The question addressed here is which of 14 crystals that contain calcium has a volume per atom of 22.020 Å³, within 0.800 Å³. The volume per atom is calculated for one candidate at a time with PBEsol in Quantum ESPRESSO 7.5.

The candidates and their known values of the mean atomic mass are presented in the following table.

```
candidate          structure  mean atomic mass (u)
CsCaF3      cubic perovskite                  46.0
SrCaNi4As4              C2/m                  66.2
Ca2TiFeO6             P4/mmm                  28.0
Ca3BiAs                Pm-3m                  80.8
SrCa2P2O8               R-3m                  27.5
CaScAgN2                 R3m                  44.2
Sr2CaN2               I4/mmm                  48.7
Ca4SeS3                Pm-3m                  41.9
CaTlBr3     cubic perovskite                  96.8
Ca2TaAlO6             P4/mmm                  38.4
BaCaHf2O6               Pmm2                  63.0
SrCaTi2O6               Imm2                  31.9
CaHg2Sb2               P-3m1                 137.0
BaCaBr2F2                R3m                  62.5
```

Prior results for crystals that contain calcium suggest that the volume per atom is mostly larger where the mean atomic mass is higher, and the search makes use of this relation.

The search begins with CaTlBr3, for which the calculation gives 34.333 Å³. Because this value is above the target, the next calculation concerns Sr2CaN2, whose mean atomic mass is lower, at 48.7 u. It returns 21.563 Å³. The result matches the target of 22.020 Å³, so this crystal is the one sought, found after two runs.